### Determination of the thickness of a film with (100) faces that gives TiO2 (rutile) a prescribed ionisation energy

This entry determines the thickness of a film with (100) faces at which TiO2 (rutile) attains an ionisation energy of 8.21 eV, within a tolerance of 0.02 eV. The calculations use r2SCAN and were run in VASP. All structures used here were first relaxed with PBEsol. It should be understood that results can be obtained solely at 4.6, 6.9, 9.2 and 11.5 Å.

A first calculation at 11.5 Å yields 8.03 eV.

A value that is too low at the extreme setting used first confines the search to one side. Accordingly, the next run is made at 9.2 Å and gives 8.09 eV.

The last step went in the right direction but not far enough. The next run, at 6.9 Å, gives 8.20 eV.

It agrees with the target of 8.21 eV within the tolerance, which concludes the search.